# Finding the pressure that gives RbLiAu2 (P4/mmm) a chosen lattice parameter c

This search looks for the pressure that gives RbLiAu2 (P4/mmm) a lattice parameter c of 7.763 Å, to within 0.003 Å. Each run is a PBEsol calculation in VASP 6.6.1. Runs can be made at 0, 2, 4 and 8 GPa only.

A first calculation at 0 GPa yields 7.829 Å. The result so far was too high. Since pressure usually shortens the lattice parameters, the next run used 2 GPa. It gave 7.802 Å. The last two runs define a straight line. It meets the target at about 4.9 GPa. The next run is at 4 GPa, the nearest setting. The result is 7.786 Å. A linear estimate from the last two runs puts the target near 6.9 GPa. The closest setting is 8 GPa, which gives 7.764 Å. The result lies within the tolerance. No further runs were needed.